The problem is to find the thickness of a film with (010) faces at which the electron affinity of Zn3HgS4 (Cm) reaches 4.11 eV, within 0.02 eV. Calculations with PBEsol+D3(BJ) in GPAW are used to answer it. The geometries were not optimized anew: they had been relaxed beforehand with PBEsol. Runs may be carried out at 3.9, 5.8, 7.7 and 9.6 Å, and at no other settings.

A first calculation at 9.6 Å gives a value of 4.15 eV. The first run was made at the extreme setting, and the value obtained is too high. Only settings on one side remain, so 5.8 Å is taken next. It gives 3.94 eV. The results at 5.8 Å and 9.6 Å lie on either side of the target, so we choose 7.7 Å, which lies between them. This gives 4.10 eV. The result is within the tolerance, so the target of 4.11 eV is met and no further runs are needed.

The runs described above are collected in the following table, in the order in which they were carried out.

| thickness (Å) | electron affinity (eV) |
|---|---|
| 9.6 | 4.15 |
| 5.8 | 3.94 |
| 7.7 | 4.10 |